# Locating the pressure at which Sn (I4_1/amd) attains a given volume per atom

This section reports on a search for the pressure at which Sn (I4_1/amd) attains a volume per atom of 26.15 Å³, with a tolerance of 0.06 Å³. All runs use LDA in SIESTA. Only the settings 0, 1, 2 and 3 GPa are open to calculation in the present work.

The initial run was made at 0 GPa and produced 26.57 Å³.

The value obtained so far is too high. Since pressure lowers the volume per atom, the next run was made at 1 GPa, which gives 26.14 Å³.

The search is therefore complete, having required two runs in total.

If the runs are interpolated, 26.15 Å³ exactly is expected at approximately 0.98 GPa.